## ScNi (CsCl type): reaching a set mean nearest-neighbour distance by adjusting share of Sc replaced by Al

The question for ScNi (CsCl type) is at which share of Sc replaced by Al its mean nearest-neighbour distance reaches 2.707 Å, within 0.010 Å. I am answering it with PBEsol calculations in VASP. Runs are possible only at 0, 33.3, 66.7 and 100 %, so the answer has to come from these settings.

I started at 100 %, which gives 2.476 Å. First run: extreme setting, value too low. Remaining settings lie on one side. Run at 66.7 % gives 2.493 Å.

The result is still short of the target, so I went further, to 33.3 %. The result there is 2.582 Å. The change was in the right direction but too small. At 0 %, further along, the result is 2.704 Å. This result lies within the tolerance, and I ended the search at this point.